Share of Se replaced by S as a means to set the lattice parameter a of Na2MgSe2 (P-4m2)

This section finds the share of Se replaced by S at which Na2MgSe2 (P-4m2) has a lattice parameter a of 4.4240 Å, within 0.0080 Å. The runs use PBEsol in VASP 6.6.1. Values can be obtained at 0, 25, 50, 75 and 100 %, but not in between.

The search starts at 100 %. This gives 4.3882 Å.

Too low a result at the end of the range leaves only one direction open. The first run gave such a result. The next run therefore uses 50 %. It yields 4.4706 Å.

A straight line through the last two runs reaches the target at about 78 %. The nearest setting available is 75 %. It gives 4.4288 Å.

This meets the target of 4.4240 Å within the tolerance. The search is complete.

The following table gives every run in this section, in the order in which it was carried out.

```
share replaced (%),a (Å)
100,4.3882
50,4.4706
75,4.4288
```